# Which of the crystals of space group P-4m2 comes closest to the wanted transverse speed of sound

Candidates from a set of 10 crystals of space group P-4m2 are calculated in turn, with PET-OMat-S+D3(BJ) in UPET, until one has a transverse speed of sound within 0.090 km/s of 3.790 km/s.

The mean atomic mass of each candidate is already known and is listed below.

| candidate | mean atomic mass (u) |
|---|---|
| ZrTiCo2P2 | 53.15 |
| Ga2AsP | 61.34 |
| Zn2SeS | 60.45 |
| YInN2 | 57.94 |
| Cd2TeS | 96.12 |
| CsRbMgSe2 | 80.12 |
| Ga4Sb2AsP | 78.54 |
| AlInBi2 | 139.94 |
| CuInS2 | 60.62 |
| Cd4TeS3 | 84.18 |

Among crystals of space group P-4m2, a higher mean atomic mass has mostly gone with a lower transverse speed of sound in earlier results. The choice of candidates follows this. Starting with CuInS2, the result is 2.237 km/s. Since the value is too low, the search moves to a lower mean atomic mass. ZrTiCo2P2, with 53.15 u, gives 4.068 km/s. A straight line through the last two results puts the target at a mean atomic mass of about 54.28 u. Of the remaining candidates, YInN2 is nearest, with 57.94 u. It gives 2.341 km/s. No crystal was found. The mean atomic mass sought lies between 53.15 u and 57.94 u, according to the results obtained and the rule that directed the search. There is no untried candidate within these bounds. Of the crystals computed in three runs, ZrTiCo2P2 came closest, with 4.068 km/s.